Using UPET 0.3.1 with PET-OMAD-S, the surface energy is calculated for one of 9 films with (11-20) faces that contain tin after another, until one comes within 0.020 J/m² of 0.837 J/m². Earlier calculations already give the mean nearest-neighbour distance for every candidate, as listed here.

| candidate | crystal structure | film | mean nearest-neighbour distance (Å) |
|---|---|---|---|
| SnPb4Se5(11-20) | R-3m | 4.3 Å | 2.7956 |
| GeSn2Pb3(11-20) | P3m1 | 9.5 Å | 2.8214 |
| Li2CdGe2Sn(11-20) | R3m | 4.5 Å | 2.6701 |
| CdPt2Sn(11-20) | P-6m2 | 8.3 Å | 2.6626 |
| GeSnTeSe(11-20) | R3m | 8.4 Å | 2.6820 |
| SnPbSeS(11-20) | R3m | 8.4 Å | 2.6966 |
| Ge2SnTe2Se(11-20) | P3m1 | 8.4 Å | 2.7158 |
| AuPtSn2(11-20) | P-3m1 | 4.3 Å | 2.6684 |
| CuAuSn2(11-20) | P-3m1 | 6.3 Å | 2.6384 |

Earlier results for films with (11-20) faces that contain tin show that those with a larger mean nearest-neighbour distance mostly have a lower surface energy, which helps guide the choice.

The search starts with SnPb4Se5(11-20), which gives 0.258 J/m². Too low. Moving to a smaller mean nearest-neighbour distance, the next choice is Li2CdGe2Sn(11-20) (2.6701 Å), which yields 0.553 J/m². That is below the target. Next comes CuAuSn2(11-20), with a smaller mean nearest-neighbour distance of 2.6384 Å, and it gives 0.847 J/m². That is close enough to 0.837 J/m², which makes this the crystal the search was after.